Here we search 10 crystals of space group I4/mmm that contain oxygen for an elastic constant C33 of 86 GPa within 5 GPa. We run PBEsol calculations in VASP 6.6.1, one candidate after the other. The following table gives the formation energy for each candidate, as obtained in earlier calculations.

| candidate | formation energy (eV/atom) |
|---|---|
| Sc2SeO2 | -2.975 |
| Mg2HgO3 | -1.781 |
| CsO2 | -0.876 |
| Y2SeO2 | -3.173 |
| Bi2SO2 | -1.050 |
| Ca4P2O | -1.730 |
| K2SrSb2O7 | -1.924 |
| CsAuO | -0.872 |
| Mg6HgO7 | -2.357 |
| RbO2 | -0.858 |

The search is guided by a trend seen in earlier results for crystals of space group I4/mmm that contain oxygen, where a higher formation energy mostly goes with a lower elastic constant C33. The first candidate is Mg6HgO7, and its elastic constant C33 comes out as 190 GPa. Since we are above the target, we move to a higher formation energy. The candidate is RbO2 (-0.858 eV/atom), and it gives 83 GPa. This crystal is the one we were looking for, since its result lies within the tolerance of the target.